Screening of crystals with the rock-salt structure for a chosen density

Among 11 crystals with the rock-salt structure, we search for one with a density of 11.44 g/cm³ within 0.20 g/cm³. Candidates are computed one by one using PBE+D3(BJ) in VASP. The mean atomic mass of each candidate is already known and listed below.

| candidate | mean atomic mass (u) |
|---|---|
| MgO | 20 |
| LuS | 104 |
| InS | 73 |
| CdSe | 96 |
| KH | 20 |
| CdO | 64 |
| CdS | 72 |
| ZnS | 49 |
| AuSe | 138 |
| LiBr | 43 |
| LaAs | 107 |

The choice of candidates relies on a trend from earlier results for crystals with the rock-salt structure: a higher mean atomic mass mostly goes with a higher density.

We begin with ZnS, obtaining 5.07 g/cm³.

Next is LaAs, whose mean atomic mass of 107 u is higher. Its result is 6.19 g/cm³.

Since the value is too low, AuSe is tried next, having a higher mean atomic mass of 138 u. It yields 11.51 g/cm³.

This identifies the crystal sought, which concludes the search.